**How I found the pressure for a chosen band gap in MgSnS2 (P4mm)**

I searched for the pressure at which the band gap of MgSnS2 (P4mm) comes to 0.199 eV, with a tolerance of 0.030 eV, running LDA in FLEUR. For the structures I used rev-vdW-DF2 relaxations done in advance, with a different method from the one used here. I can only run the calculations at 0, 1, 2 and 4 GPa, so the answer has to come from one of those settings.

At 1 GPa the first calculation gives 0.463 eV.

That is too high, and one run doesn't tell me which way to go, so I made a second run at 2 GPa. It gives 0.196 eV.

That falls inside the tolerance, and the search took two runs in total.